Finding the share of Si replaced by C that gives Si (diamond) a desired lattice thermal conductivity at 300 K

We next determine the share of Si replaced by C that gives Si (diamond) a lattice thermal conductivity at 300 K of 225.89 W/(m K), within 20.00 W/(m K), through a series of PBEsol calculations in GPAW. Runs are available at 0, 62.5, 87.5 and 100 % and at no other settings.

The first run, at 0 %, gives 127.80 W/(m K).

Because the first run was already at a limit of the range and came out too low, the remaining choices all fall on one side. 62.5 % was next in line and produced 237.94 W/(m K).

This is within the tolerance of the target value, so the search ends here after two runs.

By interpolation between the runs, the setting for exactly 225.89 W/(m K) is about 55.7 %.